Picking out one of the crystals of space group I-4m2 by its minimum direct gap

We search 12 crystals of space group I-4m2 for a minimum direct gap of 2.74 eV, within 0.08 eV, calculating one candidate at a time with WC in SIESTA.

We already know the formation energy of each candidate from previous calculations. The values are as follows.

<table>
<tr><th>candidate</th><th>formation energy (eV/atom)</th></tr>
<tr><td>ZrHfSi2O8</td><td>−3.333</td></tr>
<tr><td>Al2AgAsSe2</td><td>−0.518</td></tr>
<tr><td>HfSi2GeO8</td><td>−2.621</td></tr>
<tr><td>Cd5Se4S</td><td>−0.583</td></tr>
<tr><td>MgZn2O3</td><td>−1.935</td></tr>
<tr><td>HfTiSi2O8</td><td>−3.157</td></tr>
<tr><td>TiSiO4</td><td>−3.053</td></tr>
<tr><td>Si2Ge3Sn</td><td>0.060</td></tr>
<tr><td>MgCd2SeS2</td><td>−0.893</td></tr>
<tr><td>MgZn2SeS2</td><td>−0.949</td></tr>
<tr><td>Mg5Se4S</td><td>−1.306</td></tr>
<tr><td>MgZn2Se3</td><td>−0.818</td></tr>
</table>

Earlier results for crystals of space group I-4m2 show that those with a higher formation energy mostly have a smaller minimum direct gap. We use this to guide the choice. For Mg5Se4S, our first candidate, the minimum direct gap is 2.61 eV. Since the value lies below the target, we move to a lower formation energy and take MgZn2O3, at −1.935 eV/atom. It yields 1.52 eV. MgZn2O3 goes the wrong way. The rule of thumb fails here, and other factors besides the formation energy matter. Since the value lies below the target, we move to a lower formation energy and take TiSiO4, at −3.053 eV/atom. It yields 2.39 eV. The result falls short, so we pick ZrHfSi2O8, whose formation energy is lower at −3.333 eV/atom. We obtain 5.05 eV. The last two results, on a straight line, place the target at a formation energy near −3.090 eV/atom. HfTiSi2O8 lies closest with −3.157 eV/atom and gives 2.77 eV. So this is the crystal we want. The search takes five runs in total.